Which pressure brings TaNbV2Si4 (Pmmm) to the desired density

At which pressure does the density of TaNbV2Si4 (Pmmm) reach 7.32 g/cm³, within 0.02 g/cm³? To answer this I ran calculations with PBEsol in GPAW. Only the settings 0, 4, 8 and 12 GPa can be run, and no values in between.

At 0 GPa, the first calculation gave 7.16 g/cm³.

With the result too low, I relied on the fact that pressure raises the density. That points towards 4 GPa, which gave 7.32 g/cm³. With this result the target is met within the tolerance, after two runs.